**Sr2TaBiO6 (Pmm2): matching a target band gap through the pressure**

Our goal was a band gap of 2.58 eV, within 0.01 eV, for Sr2TaBiO6 (Pmm2). The question was which pressure gave this, and we found out by calculation with HSE06 in VASP 6.6.1. We did not relax the structures in this step. They had already been relaxed with PBEsol. We could only run calculations at 0, 2, 4 and 6 GPa, so we limited the search to these settings.

The first run, at 0 GPa, gave 2.74 eV.
We had started at one end of the range, and the result there was already too high. Because no setting lay further out on that side, the search could only continue in the other direction. The next run used 2 GPa and returned 2.70 eV.
The last step went the right way but not far enough. We moved further, to 4 GPa, and got 2.66 eV.
We had moved the right way but not far enough. The next run, further on at 6 GPa, gave 2.58 eV.
The value lay within the tolerance, and the search was complete after four runs.